## Thickness of a film with (100) faces as a control on the band gap of GaTlSe2 (I4/mcm)

We ask at which thickness of a film with (100) faces the band gap of GaTlSe2 (I4/mcm) reaches 0.658 eV, within 0.010 eV, and answer this with WC calculations in GPAW. The geometries were taken from an earlier relaxation with r2SCAN. No settings other than 4, 8, 11.9 and 15.9 Å were considered in the runs.

A first calculation at 4 Å gives a value of 0.844 eV. With the extreme setting already giving too high a value, the search can only proceed in one direction. The next run therefore uses 8 Å, and the value it gives is 0.804 eV. That moved toward the target without reaching it. Continuing in the same direction to 11.9 Å gives 0.656 eV. That result is close enough to the target, so no further runs are needed. In total the search took three runs.